The task is to find the biaxial strain in the (010) plane that brings the volume per atom of HfTa2Si6 (C222) to 15.310 Å³, within 0.030 Å³, with PBE calculations in CP2K 2026.2. No settings other than 0, +0.8, +1.6 and +2.4 % were accessible to the calculations.

Starting at 0 %, the result is 15.115 Å³. It is known that stretching a crystal usually gives it more volume. As the current value is too low, the next run uses +1.6 % and gives 15.519 Å³. A linear estimate from the last two runs puts the target near +0.77 %. The closest setting available is +0.8 %, which gives 15.315 Å³. With this value inside the tolerance, no further runs are needed.